Using SevenNet-0 in SevenNet, we vary the share of Zn replaced by Mg for Zn4CdO5 (Cm) until its maximum zone-centre vibration frequency comes to 539 cm⁻¹, within 2 cm⁻¹. The set of possible settings is limited to 0, 25, 50, 75 and 100 %.

The first run, at 0 %, gives 512 cm⁻¹.

An extreme setting was used first, and the result was too low. The remaining candidates all lie on one side of it. Next is 50 %, with a result of 539 cm⁻¹.

The result lies within the tolerance, and the search is done after two runs.